## Tuning the lattice parameter a of ThPd3 (P6_3/mmc) through the share of Th replaced by Hf

The task was to set the share of Th replaced by Hf so that ThPd3 (P6_3/mmc) had a lattice parameter a of 5.836 Å, within 0.010 Å. Calculations with MACE-MPA-0 in MACE answered it. We could run the calculations at 0, 25, 50, 75 and 100 % and at no other settings.

We started at 50 %. The result was 5.786 Å. This was too low. With one run only, the direction was unknown. A run at 75 % gave 5.715 Å. A linear estimate put the target at about 32 %. The next run used 25 %, the nearest setting. Result: 5.839 Å. This lay within the tolerance of the target, so we stopped.